Volume per atom of NaYF4 (R-3m) as a function of strain along [0001] under uniaxial stress

The aim is to establish the strain along [0001] under uniaxial stress for which the volume per atom of NaYF4 (R-3m) lies within 0.007 Å³ of 14.103 Å³. To this end, runs at several settings were made with rVV10 in Quantum ESPRESSO. Calculations can be performed only at the following settings: 0, +0.5, +1 and +1.5 %.

The search begins at 0 %, where the value obtained is 14.014 Å³. The value obtained so far is too low. Since stretching a crystal usually gives it more volume, the next run is made at +0.5 %, which gives 14.058 Å³.

On a linear estimate from the preceding two runs, the target should be met near +1.01 %. The next run is at +1 %, the nearest setting available, and gives 14.106 Å³. This result agrees with the target of 14.103 Å³ within the tolerance, and the search ends after three runs.